For Sr3HfTi2O9 (P-3m1), I searched for the biaxial strain in the (0001) plane that gives a volume per atom of 12.654 Å³ within 0.050 Å³, using calculations with MACE-MPA-0 in MACE. I could only run the calculations at -3, -1.5, 0, +1.5 and +3 %.

The first calculation was at 0 %, and the result was 12.886 Å³. The value so far was too high. Since stretching a crystal usually gives it more volume, I moved to -3 %, which gave 12.413 Å³.

From a linear estimate based on the last two runs, the target should be at about -1.5 %. I ran the closest available setting, -1.5 %, and got 12.646 Å³. That is close enough to the target of 12.654 Å³, and the search ended after three runs.